**Search over share of Ga replaced by Al for a chosen lattice parameter a of GaP (wurtzite)**

The task is to find the share of Ga replaced by Al at which the lattice parameter a of GaP (wurtzite) reaches 3.8793 Å, within 0.0008 Å. Calculations with MACE-MPA-0 in MACE answer this. Calculations are available only at 0, 33.3, 66.7, 83.3 and 100 %.

Run 1 is at 0 % and gives 3.8946 Å. A value that is too high came from the first run. That run used a setting at the end of the range. The remaining candidates all lie on one side. 66.7 % comes next. The result is 3.8846 Å. The change was in the right direction but too small. So the search moves on to 83.3 %. The value there is 3.8833 Å. The direction is right, the step too short. The next setting is 100 %. It yields 3.8790 Å. This is within the tolerance. The search ends here.